Finding the share of Ge replaced by Sn that gives Si4Ge5C3 (Cm) a chosen lattice parameter a

We want to find the share of Ge replaced by Sn at which Si4Ge5C3 (Cm) has a lattice parameter a of 14.643 Å, give or take 0.060 Å. To do so, we run calculations with PBE in VASP. The calculations can only be carried out at a fixed set of settings, namely 0, 20, 60, 80 and 100 %.

A first calculation at 60 % yields 14.139 Å.

This falls short of the target. One result alone cannot tell us the direction to go, so we try 0 % next and get 13.455 Å.

That step moved the result away from the target. Turning around, we try 80 % and get 14.239 Å.

That was a move in the right direction, though it fell short. Going further, to 100 %, gives 14.629 Å.

The target of 14.643 Å has now been reached closely enough, and the search finishes after four runs.

A summary of all these runs, in the order in which they were made, is given in the table.

| share replaced (%) | a (Å) |
|---|---|
| 60 | 14.139 |
| 0 | 13.455 |
| 80 | 14.239 |
| 100 | 14.629 |